### Finding the pressure that gives TaMo7 (C2/m) the lattice parameter b we want

You wanted to know at which pressure TaMo7 (C2/m) has a lattice parameter b of 8.810 Å, to within 0.008 Å. I ran r2SCAN in VASP at several settings to find out. For the setting itself, the options are limited to 0, 4, 8 and 16 GPa.

I started at 0 GPa, which gave 8.964 Å. With the current value too high, and given that pressure usually shortens the lattice parameters, the sensible next step was 4 GPa. It produced 8.922 Å. The last two runs, joined by a straight line, point to roughly 14.7 GPa. I used 16 GPa, the closest available, and it gave 8.809 Å. With 8.809 Å at 16 GPa, the target of 8.810 Å is reached, in three runs altogether.